Here is our question. Which of 10 crystals of space group P4/mmm has an effective electron mass of 1.4 mₑ, within 0.1 mₑ? We calculate the effective electron mass for one candidate at a time, using PBE in the unnamed plane-wave code. We already know the band gap for every candidate from earlier calculations. Here they are.

| candidate | band gap (eV) |
|---|---|
| MnZnF4 | 1.259 |
| MgHfAl2O6 | 2.125 |
| BaHfAl2O6 | 2.113 |
| MgMnF4 | 2.595 |
| Ca3PbF8 | 4.715 |
| SrHfAl2O6 | 2.175 |
| KLaSn2O6 | 1.175 |
| SrZnSn2O6 | 0.350 |
| Sr2ZrSnO6 | 2.408 |
| CaHfAl2O6 | 2.213 |

For crystals of space group P4/mmm, a larger band gap mostly goes with a larger effective electron mass. Earlier results show this. It helps us pick the next candidate.

Our first choice is SrZnSn2O6. For it we obtain 0.2 mₑ.

The value lies below the target. The next candidate should have a larger band gap. Ca3PbF8 has 4.715 eV, and it gives 1.4 mₑ.

This crystal is the one we wanted. The search ends after two runs.